# Finding the share of N replaced by C at which YIn3N4 (Pm-3m) has the desired lattice parameter a

The task is to find the share of N replaced by C that gives YIn3N4 (Pm-3m) a lattice parameter a of 4.7694 Å within 0.0030 Å. Each run is a MACE-MPA-0 calculation in MACE. The set of possible settings is fixed: 0, 6.25, 12.5 and 25 %.

A first calculation at 12.5 % returns 4.7914 Å. The value is above the target. With a single point the direction is unknown, so I tried 0 % next, which gives 4.7678 Å. That meets the target within the tolerance, and the search ends there. An interpolation between the runs puts the exact value of 4.7694 Å at roughly 0.85 %.